# Choosing pressure to set the density of Ge3PbTe4 (R3m)

I search for the pressure that brings the density of Ge3PbTe4 (R3m) to 6.597 g/cm³ ± 0.030 g/cm³, calculating with PET-OMat-S in UPET 0.3.1. I can run calculations only at the following settings: 0, 1, 2 and 3 GPa.

Run one, at 0 GPa: 6.222 g/cm³. My current result is too low, and pressure raises the density. I therefore chose 2 GPa and obtained 6.608 g/cm³. It matches the target of 6.597 g/cm³ within the tolerance. Search complete.